### Finding the share of Cu replaced by Co that gives NiCu (WC type) a wanted lattice parameter c

For NiCu (WC type), we look for the share of Cu replaced by Co that brings the lattice parameter c to 4.0839 Å, within 0.0010 Å. Each setting is calculated with PBEsol, using VASP. The calculations are limited to 0, 5.56, 8.33 and 12.5 %, and no other settings are possible.

A first calculation at 8.33 % gives 4.0785 Å.

That is lower than wanted, but from one run the direction is unclear. A run at 5.56 % gives 4.0834 Å.

With this, the target 4.0839 Å is met within the tolerance. The search is complete.